# Finding a target formation energy among crystals that contain phosphorus

The task was to find a crystal with a formation energy of -0.1642 eV/atom, within 0.0100 eV/atom, among 11 crystals that contain phosphorus. Calculations used MACE-MPA-0+D3(BJ) in MACE, one crystal after another. Each candidate had a volume per atom from previous calculations. These values are listed below.

```json
[
  {"candidate": "InAgP2O6", "structure": "C2", "volume per atom (Å³)": 13.87},
  {"candidate": "Ga2In8As8PN", "structure": "C2", "volume per atom (Å³)": 25.60},
  {"candidate": "CuSbP2Se6", "structure": "C2", "volume per atom (Å³)": 24.43},
  {"candidate": "In6SbAs4P", "structure": "Cm", "volume per atom (Å³)": 29.04},
  {"candidate": "AlInP2", "structure": "R3m", "volume per atom (Å³)": 22.93},
  {"candidate": "In3AsP2", "structure": "P6_3mc", "volume per atom (Å³)": 26.76},
  {"candidate": "Ga2SbP", "structure": "Pmc2_1", "volume per atom (Å³)": 24.22},
  {"candidate": "AlB5P2N4", "structure": "Amm2", "volume per atom (Å³)": 11.40},
  {"candidate": "Al2SbP", "structure": "R3m", "volume per atom (Å³)": 23.95},
  {"candidate": "Al2GaIn5Sb2P6", "structure": "Pm", "volume per atom (Å³)": 25.43},
  {"candidate": "In5AsP4", "structure": "I-4m2", "volume per atom (Å³)": 26.46}
]
```

For crystals that contain phosphorus, earlier data linked volume per atom and formation energy. A larger volume per atom mostly came with a higher formation energy. That guided which candidate we tried.

InAgP2O6 was calculated first. The formation energy was -1.6698 eV/atom. That was too low. So a crystal with a larger volume per atom came next: In6SbAs4P, with 29.04 Å³. It gave -0.1606 eV/atom. The crystal matched the target. We stopped here.